This part asks at which pressure the maximum zone-centre phonon frequency without LO shift of W4Si3Ge5 (Imm2) comes to 393 cm⁻¹, with a tolerance of 2 cm⁻¹. To answer this, calculations were run with r2SCAN in the unnamed code. No settings other than 0, 5, 10 and 15 GPa can be used in the calculations.

A first run is made at 0 GPa, and it gives 368 cm⁻¹. Since the first result was too low and it came from the setting at the very end of the range, the search had to move in the only direction left. This led to 10 GPa, which gave 392 cm⁻¹. Since this lies within the tolerance, no further runs are needed.